## Which of the crystals of space group I-4 has the volume per atom we want

The question was which of 14 crystals of space group I-4 comes to a volume per atom of 10.893 Å³, within 0.800 Å³. I calculated the volume per atom one candidate at a time with PET-MAD-S 1.6 in UPET 0.3.1. The mean atomic mass was known beforehand for all candidates, and I have listed it in the table below.

```
candidate    mean atomic mass (u)
CaMgInAgSe4                  75.4
GaAuGeTe4                   121.4
NaScW2O8                     47.0
Sc2TaVO8                     37.5
BeHgSn2As4                   93.3
LiIn2CuTe4                  101.3
AlGa4As5                     68.0
ZnBeSn2As4                   76.4
AlGa4Sb5                     91.5
AlGa4Bi5                    135.1
ZnCu2GeTe4                   96.9
ZnCdSn2Sb4                  112.8
BeCdGe2As4                   70.8
SiSnPb2As4                  107.6
```

Among crystals of space group I-4, a higher mean atomic mass has mostly gone with a larger volume per atom in earlier results, which helped decide which candidate to try.

For GaAuGeTe4, the first one I calculated, the result was 31.154 Å³.

Since the result was above the target, I moved to Sc2TaVO8, with a lower mean atomic mass of 37.5 u, and got 10.710 Å³.

That makes this crystal the one being looked for, and the search stops here.